Choosing the pressure for a target density in SrCaTi2O6 (P4/mmm)

For SrCaTi2O6 (P4/mmm), we search for the pressure that gives a density of 4.586 g/cm³, with a tolerance of 0.010 g/cm³. The calculations use PBE in Quantum ESPRESSO. The settings we are able to run are 0, 2.5, 5 and 7.5 GPa, and no others.

The first setting is 0 GPa, which gives 4.433 g/cm³. We know that pressure raises the density. With the current value too low, that points towards 5 GPa, and the run there gives 4.556 g/cm³. Since the last step went the right way without reaching the target, we try 7.5 GPa, further on, which gives 4.613 g/cm³. No available setting hits the target. The settings 5 GPa and 7.5 GPa are neighbours, and 4.586 g/cm³ falls between their results without either coming close enough. The best we have is 7.5 GPa, which gives 4.613 g/cm³. Interpolating linearly between them, the target would be reached at about 6.3 GPa.